Search among 10 crystals of space group P3m1 for a minimum direct gap of 0.48 eV (tolerance 0.08 eV). Each candidate run separately, LDA in ABINIT. Relaxation was done separately, with PBEsol.

Candidates with their known mean atomic mass:

```
candidate	mean atomic mass (u)
Al4GaBN6	22.7
MgZnSe2	61.9
ZnCd2Te3	112.2
Al2GaAsP2	43.4
GaInBP3	48.0
NaLi5P2	15.0
Al2AsP	40.0
Ga2AsP	61.3
ScB2N3	18.1
B2AsP	31.9
```

Earlier results for crystals of space group P3m1 show that a higher mean atomic mass mostly goes with a smaller minimum direct gap. This guides the choice of candidates here. The first candidate, B2AsP, gives 2.42 eV. Above target, so higher mean atomic mass next: ZnCd2Te3, mean atomic mass 112.2 u, gives 0.51 eV. That meets the target of 0.48 eV, so this crystal is the one looked for. Stopped after two runs.